Which of 9 crystals of space group R3m has a Debye temperature of 288.24 K, within 8.00 K? To find out, we calculate the Debye temperature of one candidate after another with r2SCAN in the unnamed plane-wave code.

For each candidate, the mean nearest-neighbour distance is already known from previous calculations. The values are:

```
candidate	mean nearest-neighbour distance (Å)
Mg2TeSe	2.6340
ZnTe	2.6460
Pb4TeSe3	3.0071
Pb4Te3Se	3.0799
BiSb7	2.9270
ZnSe	2.4529
Cu3AgSO	1.9529
ZnS	2.3333
HfVWC2	2.1303
```

For crystals of space group R3m, previous results indicate that the Debye temperature is mostly lower where the mean nearest-neighbour distance is larger. This trend is used to choose candidates. For Pb4TeSe3, the first crystal calculated, the result is 150.34 K. The result lies below the target. We therefore move to a smaller mean nearest-neighbour distance and calculate ZnSe (2.4529 Å), which yields 278.66 K. Following a straight line through the last two results, the target should lie near a mean nearest-neighbour distance of 2.4115 Å. The closest remaining candidate, ZnS at 2.3333 Å, gives 361.46 K. The search ends here without a match. Based on the results so far and the rule that guided the search, the wanted crystal should have a mean nearest-neighbour distance between 2.3333 Å and 2.4529 Å, but none of the untried candidates falls in that range. The closest result came from ZnSe, at 278.66 K.